In this exercise I search 13 crystals that contain silicon for a mean nearest-neighbour distance of 2.5293 Å, within 0.0300 Å, calculating one candidate at a time with vdW-DF-cx in SIESTA.

For each candidate I already have the mean atomic mass, shown in the table below.

```
candidate   structure  mean atomic mass (u)
SiSnAs2         I-42d                  74.2
HfSiC2          P-4m2                  57.6
TiSi             Pnma                  38.0
SiSn3           I-42d                  96.1
SiSe2            Ibam                  62.0
TiSiC2          P-4m2                  25.0
Si6PbC             P1                  48.5
SiC            P6_3mc                  20.0
Ni2IrSi2Ge         Pm                  73.1
HfSiC2         P6_3mc                  57.6
WSiO5            I4mm                  41.7
Si3N4          P6_3/m                  20.0
HfSiO4           Cmmm                  45.1
```

In earlier results for crystals that contain silicon, the mean atomic mass and the mean nearest-neighbour distance mostly rise together: a higher mean atomic mass usually means a larger mean nearest-neighbour distance. I let this guide the search.

My first calculation is for WSiO5, which gives 1.7290 Å. This is too low, so I take a crystal with a higher mean atomic mass next: SiSn3, whose mean atomic mass is 96.1 u. It gives 2.8619 Å. By a straight line through the two latest results, the target should lie at a mean atomic mass near 80.1 u. The remaining crystal closest to this is SiSnAs2 (74.2 u). Its result is 2.5318 Å. That fits 2.5293 Å within the tolerance, and the search ends after three runs.